### Ga2O3 (R-3c): adjusting the thickness of a film with (0001) faces to obtain a set mean nearest-neighbour distance

I wanted to know at which thickness of a film with (0001) faces the mean nearest-neighbour distance of Ga2O3 (R-3c) would come to 1.8824 Å, within 0.0010 Å. This was worked out with SevenNet-l3i5 calculations in SevenNet. For this question, the available settings were 6.7, 9, 11.2 and 13.4 Å, and each run used one of these values.

A first run was made at 13.4 Å. It gave 1.9121 Å. With the first result too high at the outermost setting, only one direction was left to search. I then ran 11.2 Å, and it gave 1.9046 Å. The last step had gone in the right direction but not far enough, so the next run was at 9 Å, further on. This gave 1.8957 Å. The direction was right but the step was too small. A run further on, at 6.7 Å, gave 1.8825 Å. This was within the tolerance of the target, so the search ended.